# Finding the biaxial strain in the (0001) plane that gives MgZn5O6 (P3m1) a target density

The question addressed here is what biaxial strain in the (0001) plane gives MgZn5O6 (P3m1) a density of 4.96 g/cm³, to within 0.01 g/cm³. Each step is a calculation with PBE, carried out in SIESTA. The available settings are limited to -1, 0, +1 and +2 %.

The first run, at 0 %, gives 5.04 g/cm³. The current value is too high, and stretching a crystal usually lowers its density. The search therefore continued with +1 %, which produced 4.99 g/cm³. A straight line through the last two runs reaches the target at about +1.6 %. The nearest available setting is +2 %, which gives 4.95 g/cm³. As this is close enough to the target of 4.96 g/cm³, no further runs were needed.